Which of 15 films with (11-20) faces that contain sulfur has an ionisation energy of 4.88 eV, within 0.06 eV? The ionisation energy is calculated with PBE in Quantum ESPRESSO, one candidate at a time.

From earlier calculations, the mean nearest-neighbour distance is known for every candidate:

| candidate | crystal structure | film | mean nearest-neighbour distance (Å) |
|---|---|---|---|
| Cd5Se2S3(11-20) | R-3m | 4.0 Å | 2.5296 |
| CdS(11-20) | NiAs type | 7.6 Å | 2.6418 |
| NaBiSeS(11-20) | R3m | 8.3 Å | 2.6746 |
| CdZnS2(11-20) | R3m | 4.0 Å | 2.3263 |
| Zn2CdHgS4(11-20) | P3m1 | 8.0 Å | 2.3779 |
| Zn4TeSe2S(11-20) | P3m1 | 6.1 Å | 2.4072 |
| MgZn4S5(11-20) | R3m | 5.8 Å | 2.3054 |
| Sn5Se3S2(11-20) | R-3m | 4.2 Å | 2.7156 |
| Pb5TeS4(11-20) | R-3m | 4.3 Å | 2.7614 |
| Cd5Te2Se2S(11-20) | R3m | 4.5 Å | 2.6118 |
| Zn5Se2S3(11-20) | R3m | 3.9 Å | 2.3053 |
| La2SO2(11-20) | P-3m1 | 4.1 Å | 2.3507 |
| Cd5Te4S(11-20) | R3m | 4.6 Å | 2.7009 |
| Y2Al2SO5(11-20) | – | 11 Å, S at the surface | 1.9963 |
| ZnS(11-20) | R3m | 7.7 Å | 2.2929 |

Earlier results for films with (11-20) faces that contain sulfur suggest that a larger mean nearest-neighbour distance usually comes with a lower ionisation energy. The search uses this.

Starting with Pb5TeS4(11-20) gives 4.80 eV.

Since the value is too low, Cd5Te4S(11-20) is tried next for its smaller mean nearest-neighbour distance of 2.7009 Å. It gives 5.51 eV.

A straight line through the last two results puts the target at a mean nearest-neighbour distance of about 2.7546 Å. Sn5Se3S2(11-20) comes nearest among those left, at 2.7156 Å, and gives 4.85 eV.

This crystal meets the target of 4.88 eV, and the search ends after three runs.